A search of crystals with the Heusler structure for a given maximum instantaneous d-shell moment

Which of 10 crystals with the Heusler structure reaches a maximum instantaneous d-shell moment of 4.02 μB, within 0.08 μB? Candidates are calculated one after another with PBEsol+DMFT in w2dynamics. Before the calculations, each structure was relaxed with r2SCAN. The DMFT results are for the paramagnetic state at 600 K.

The candidates and their maximum lasting d-shell moments, from earlier calculations:

| candidate | max. lasting moment of a d shell (μB) |
|---|---|
| TaInRu2 | 0.1 |
| TaAlCo2 | 0.5 |
| AlGaRh2 | 0.0 |
| LiNi2Ge | 0.1 |
| Co2ReGe | 0.5 |
| MnPd2Sn | 3.9 |
| LiCo2Ge | 0.1 |
| FeCo2Pb | 2.7 |
| NbCo2Ir | 1.0 |
| MnGaRu2 | 2.8 |

The choice is guided by earlier results for crystals with the Heusler structure: where the maximum lasting d-shell moment is larger, the maximum instantaneous d-shell moment is mostly larger as well.

The search starts with NbCo2Ir: maximum instantaneous d-shell moment is 1.75 μB. The result is below target. Next is MnPd2Sn, with a larger maximum lasting d-shell moment of 3.9 μB, giving 4.03 μB. This is close enough to 4.02 μB. The crystal sought has been found after two runs.